### Adjustment of the density of SiGeN2O (P2_1) by variation of the biaxial strain in the (100) plane

For SiGeN2O (P2_1), the biaxial strain in the (100) plane is to be found at which the density comes to 3.744 g/cm³, with a tolerance of 0.010 g/cm³. The runs are done with MACE-MPA-0 in MACE 0.3.16. Only the settings -2, -1, 0, +1 and +2 % can be used for the runs.

At 0 %, a value of 3.633 g/cm³ is found in the first run.

It is known that stretching a crystal usually lowers its density. With the current value too low, the search was therefore moved to −2 %, which gave 3.741 g/cm³. This result is accepted, as it falls within the tolerance of the target. The search required two runs.